The question addressed here is what biaxial strain in the (10-10) plane gives Ti2GeC (P6_3/mmc) a volume per atom of 13.57 Å³, allowing a deviation of 0.01 Å³. It is answered by calculations with r2SCAN in the unnamed plane-wave code. The setting may take the values 0, +0.5, +1 and +1.5 % and no others.

Starting at 0 %, the calculation returns 13.29 Å³. The result up to this point is too low. Given that stretching a crystal usually gives it more volume, the setting +1 % is taken next, and it gives 13.48 Å³. A linear estimate from the last two results places the target near +1.47 %, so the next run is made at +1.5 %, yielding 13.57 Å³. The tolerance is satisfied with this run, which concludes the search after three runs.